The search covers 16 crystals of space group P-43m, looking for a longitudinal speed of sound of 5.04 km/s with a tolerance of 0.10 km/s. Each candidate is calculated separately with PBEsol in VASP. Values of the mean nearest-neighbour distance, known from earlier calculations, are given for each candidate in the table below.

```
candidate	mean nearest-neighbour distance (Å)
Cd4Te3Se	2.72
SiSn7	2.71
Al4Sb3P	2.52
Zr3TiNi4Sn4	2.59
Zn3HgTe4	2.66
Zn3BeTe4	2.52
Nb3VFe4Sb4	2.53
CaMg7Ge4	2.78
GaIn3Sb4	2.73
Mg3ZnS4	2.38
SrLiIn3P4	2.56
Zn3CdS4	2.35
Na5Li3Te4	3.01
B4Sb3P	2.11
Ti4PdPt3Sn4	2.65
Ga4SbP3	2.41
```

Within crystals of space group P-43m, those with a larger mean nearest-neighbour distance have mostly shown a lower longitudinal speed of sound in earlier results, and the selection follows this rule.

1. The search opens with Zn3BeTe4, at 3.99 km/s.
2. The value is too low, which points to a smaller mean nearest-neighbour distance. The next candidate, Zn3CdS4 at 2.35 Å, gives 5.02 km/s.

With this result the crystal sought is found, and no further candidates are examined.